For CsAs4F13 (I-4), the question is which biaxial strain in the (001) plane gives a volume per atom of 16.38 Å³ within 0.03 Å³. It is answered with PET-MAD-S 1.6+D3(BJ) calculations, run in UPET 0.3.1. Runs are possible at -3, -2, -1 and 0 %, and not at any setting in between.

A first run is made at -2 %. It gives 15.98 Å³.

Here the value is too low, and stretching a crystal usually gives it more volume. This points to -1 % as the next setting, which yields 16.18 Å³.

The last two results, joined by a straight line, reach the target at about 0.0 %. A run at 0 %, the nearest setting, gives 16.37 Å³.

The result lies within the tolerance, and the search stops here.

Below, the same runs are summarized in a single table, ordered as they were carried out.

```
strain (%)  volume per atom (Å³)
-2                         15.98
-1                         16.18
0                          16.37
```